Which of 13 crystals of space group Cmmm has a volume per atom of 12.16 Å³, within 0.60 Å³? The volume per atom is calculated for one candidate at a time with PBEsol in VASP. The search is guided by the mean atomic mass, which is known for each candidate and listed here.

| candidate | mean atomic mass (u) |
|---|---|
| CoCuO4 | 31.1 |
| Sr3HfTa2O9 | 63.1 |
| CuAsF4 | 35.7 |
| CuRh | 83.2 |
| TiVSi2 | 38.7 |
| TiSn3O8 | 44.3 |
| GeTeSe4 | 86.0 |
| KAl2AgF8 | 29.4 |
| Al2W | 79.3 |
| Na3SbTe4 | 87.6 |
| Zr2VW3 | 130.8 |
| Hf4CN | 123.3 |
| Li3SbTe4 | 81.6 |

Previous results for crystals of space group Cmmm point to a common trend, in which candidates with a higher mean atomic mass mostly have a larger volume per atom. This trend is used to pick the next candidate.

1. For the first candidate, CoCuO4, the calculation gives 9.06 Å³.
2. Because the value is too low, the search turns to TiSn3O8, which has a higher mean atomic mass (44.3 u). The calculation gives 11.76 Å³.

This crystal is the one that was looked for, so the search ends here.